## Tuning CaMg2Sb2 (P-3m1) to a set mean nearest-neighbour distance through the pressure

Question: at which pressure does the mean nearest-neighbour distance of CaMg2Sb2 (P-3m1) reach 2.792 Å, within 0.005 Å? Calculations with LDA in GPAW 26.7.0 answer it. Runs are available only at 0, 2, 4, 6 and 8 GPa.

First run: 0 GPa, giving 2.881 Å.

The value so far is too high. Since pressure usually brings the atoms closer together, the next setting is 4 GPa. It gives 2.819 Å.

By a straight line through the last two results, the target lies near 5.7 GPa. So the next run is at 6 GPa. It gives 2.793 Å.

The run at 6 GPa gives 2.793 Å, which meets the target. Total: three runs.

For reference, the table repeats all runs in the order they were carried out.

| pressure (GPa) | mean nearest-neighbour distance (Å) |
|---|---|
| 0 | 2.881 |
| 4 | 2.819 |
| 6 | 2.793 |